Which of 13 crystals of space group P3m1 has a Fermi velocity of 3.6 ×10⁵ m/s, within 0.1 ×10⁵ m/s? The Fermi velocity is calculated for one candidate at a time with SCAN in VASP 6.6.1. The following table gives the mean nearest-neighbour distance of the candidates. The values come from earlier calculations.

| candidate | mean nearest-neighbour distance (Å) |
|---|---|
| TaSiC2 | 1.9554 |
| InNiAuSn | 2.6048 |
| TaWN2 | 1.9598 |
| EuGeN2 | 1.9942 |
| EuSiN2 | 1.8679 |
| Ge3C | 2.1354 |
| NbVCN | 2.1114 |
| TaNbC | 2.1827 |
| NbVB | 2.1575 |
| ZrWSi | 2.5406 |
| NiPtRu2 | 2.5502 |
| ZrWGe | 2.6085 |
| EuSnN2 | 2.1461 |

Among crystals of space group P3m1, a larger mean nearest-neighbour distance has mostly gone with a higher Fermi velocity in earlier results. The search uses this to choose among the candidates.

We begin with TaSiC2, which gives 3.4 ×10⁵ m/s. The result falls short of the target. We therefore turn to TaWN2, whose mean nearest-neighbour distance of 1.9598 Å is larger. Its value is 2.8 ×10⁵ m/s. The result for TaWN2 moved away from the target, against the rule of thumb. The mean nearest-neighbour distance is evidently not all that counts. The search continues. The next candidate, NbVCN, has a larger mean nearest-neighbour distance of 2.1114 Å, since the last result was too low. It gives 3.6 ×10⁵ m/s. The tolerance is satisfied. The search ends with this crystal.